Target: a band gap of 3.89 eV for Li4MgZnSiGeO8 (Pm), within 0.01 eV. Setting varied: pressure. Method: PBEsol in the unnamed plane-wave code. Keep in mind that the calculations are available at 0, 1.5, 3, 4.5 and 6 GPa and at no other settings.

A first calculation at 0 GPa returns 3.77 eV.

We began at the edge of the range of settings, and the value fell short. The search can only continue on the remaining side, and the next candidate is 1.5 GPa, giving 3.85 eV.

Since the last step moved toward the target without reaching it, we go further, to 3 GPa, and obtain 3.89 eV.

That result is close enough to the target, and the search ends.

The runs described above are listed here in the order in which they were carried out.

| pressure (GPa) | band gap (eV) |
|---|---|
| 0 | 3.77 |
| 1.5 | 3.85 |
| 3 | 3.89 |